Here we search for the strain along [11-20] under uniaxial stress that gives Na2TiWO6 (R3) a band gap of 4.00 eV, to within 0.01 eV. The calculations are done with GLLB-SC, using GPAW 26.7.0. Before these calculations, the crystal structures had been relaxed with PBE. Before we look for an answer, keep in mind that calculations can only be run at a fixed set of settings, namely -1.5, -1, -0.5 and 0 %.

Our first calculation is at 0 %, and the result is 4.11 eV. A value that is too high at an extreme setting narrows the search a good deal: only the settings on one side are left. Following this, we move on to -0.5 %. The calculation gives 4.05 eV. A straight line through the last two runs reaches the target at about -0.92 %. The nearest setting available is -1 %, and it gives 3.99 eV. That result lies within the tolerance, and we can stop here. The search took three runs.